I looked for the biaxial strain in the (0001) plane that brings the density of Co7NiSi8 (R3) to 6.68 g/cm³, within 0.01 g/cm³, using PET-OMat-S in UPET 0.3.1 and trying one setting after another. I should add that I can only run the calculations at -1.5, -0.75, 0, +0.75 and +1.5 % and at nothing in between.

I started at 0 % and got 6.62 g/cm³.

Since the value was too low and stretching a crystal usually lowers its density, the sensible next step was -0.75 %. It gave 6.68 g/cm³. Since this lies within the tolerance, the search was complete after two runs.